Using PBE in Elk, we look for the share of Br replaced by Cl that brings the band gap of AgBr (zinc blende) to 1.12 eV, within 0.01 eV. The crystal structures were relaxed beforehand with r2SCAN. Only the settings 0, 25, 50, 75 and 100 % are available for runs.

A first calculation at 0 % yields 1.09 eV. The first setting tried sits at the edge of the range, and the result was too low. Only settings on one side are left to try. 25 % comes next and yields 1.12 eV. This meets the target of 1.12 eV within the tolerance, so no further runs are needed.